The question taken up next concerns SnO2 (rutile): which thickness of a film with (100) faces gives it a minimum direct gap of 1.806 eV, to within 0.020 eV? It is settled by calculations with PBEsol in GPAW. Calculations are available at 4.8, 7.1, 9.5 and 11.9 Å and at no other settings.

The first run, at 9.5 Å, gives 1.654 eV. The value falls short of the target, but one run alone does not reveal which way the setting should change. A second run at 4.8 Å gives 2.006 eV. The runs at 4.8 Å and 9.5 Å fall on either side of the target. Accordingly, the next run is placed at 7.1 Å, and it yields 1.817 eV. The target of 1.806 eV is thereby met within the tolerance, after three runs in all.